## Finding the pressure at which Ti3SiC2 (P6_3/mmc) reaches a given mean nearest-neighbour distance

Using PET-OMat-S in UPET 0.3.1, we search for the pressure at which the mean nearest-neighbour distance of Ti3SiC2 (P6_3/mmc) lies within 0.001 Å of 2.202 Å. Only the settings 0, 1.5, 3 and 6 GPa are open to calculation, so the search proceeds over this list alone.

We begin at 0 GPa and obtain 2.212 Å. At this stage the value is too high. It is known that pressure usually brings the atoms closer together, and so the setting 1.5 GPa should bring the value closer to the target. The run gives 2.207 Å. A straight line through the last two runs reaches the target at about 3.0 GPa. The nearest available setting is 3 GPa, and it gives 2.202 Å. That is close enough to 2.202 Å to meet the tolerance, and the search is therefore finished.